## Search over share of Ni replaced by Co for the longitudinal speed of sound of MnNi6Pt (Fm-3m)

Sought: the share of Ni replaced by Co that gives MnNi6Pt (Fm-3m) a longitudinal speed of sound of 5.64 km/s ± 0.02 km/s. Method: MACE-MPA-0. Program: MACE 0.3.16. Calculations are available only at 33.3, 66.7, 83.3 and 100 %.

Starting at 100 %, the value obtained is 5.32 km/s. Run 1 was placed at a boundary setting and returned a value below the target. All remaining candidates lie on one side of it. The next run, at 83.3 %, returned 5.46 km/s. The straight line through the previous two results meets the target at roughly 62 %, so the next run is at 66.7 %, the closest setting available. It gives 5.63 km/s. This satisfies the tolerance for the target value 5.64 km/s, and the search ends after three runs.